The aim was to find the pressure at which the lattice parameter c of Al3BN4 (P3m1) reached 9.6829 Å, within 0.0040 Å. Calculations with PET-OMat-S in UPET 0.3.1 were used to answer this. Only the settings 0, 2, 4 and 6 GPa were available for the runs.

The search began at 6 GPa, which gave 9.6343 Å. The run left the value too low. As pressure usually shortens the lattice parameters, the setting was moved to 4 GPa, and the result was 9.6582 Å. The last two runs, joined by a straight line, pointed to about 1.9 GPa. At 2 GPa, the closest available setting, the result was 9.6833 Å. The tolerance was met at this point, and the search ended.